The aim is to find the biaxial strain in the (11-20) plane at which Ti3Co7Mo3 (R3m) has a volume per atom of 12.24 Å³, to within 0.02 Å³. Calculations were carried out with r2SCAN+rVV10 in the unnamed code. Runs can be carried out at -1.5, -0.75, 0, +0.75 and +1.5 % and at no other settings.

Starting at 0 %, the calculation returns 12.37 Å³. So far the value is too high. It is known that stretching a crystal usually gives it more volume. The search therefore continues with −1.5 %, and the result is 12.14 Å³. The last two runs, joined by a straight line, point to approximately −0.85 %. At −0.75 %, the closest available setting, the value is 12.25 Å³. This value meets the target within the tolerance, and the search is therefore complete.